Picking a crystal by its mean nearest-neighbour distance from crystals that contain tungsten

Which of 12 crystals that contain tungsten has a mean nearest-neighbour distance of 1.836 Å, within 0.040 Å? I calculate the mean nearest-neighbour distance with PET-OMAD-S in UPET 0.3.1, one candidate at a time. The mean atomic mass is known for all candidates. The table below shows it.

```
candidate         mean atomic mass (u)
WMoO6 (P4cc)                        47
TaAl7Rh3W (P312)                    72
TiAl2W5 (P-4m2)                    128
Hf2TiWSi8 (C222)                    68
VWO5 (I4mm)                         45
MnCoNiW (Fmmm)                      89
WC (P6_3mc)                         98
NbW2Mo (Pm)                        139
Pt3W (I4/mmm)                      192
WMo2 (Fmmm)                        125
HfVWC3 (P3m1)                       75
ZnWN2 (P6_3/mmc)                    69
```

Earlier results for crystals that contain tungsten show that those with a higher mean atomic mass mostly have a larger mean nearest-neighbour distance. I use this to choose the next candidate.

For WC, the first candidate, I get a mean nearest-neighbour distance of 2.009 Å. I need a lower value, so I go to a crystal with a lower mean atomic mass. For HfVWC3, with 75 u, I get 2.150 Å. The result for HfVWC3 moved away from the target, against the rule of thumb, so mean atomic mass is not all that counts. I continue the search. Since the value is too high, I move to VWO5, whose mean atomic mass is lower at 45 u. The result is 1.813 Å. That fits 1.836 Å within the tolerance, and the search ends after three runs.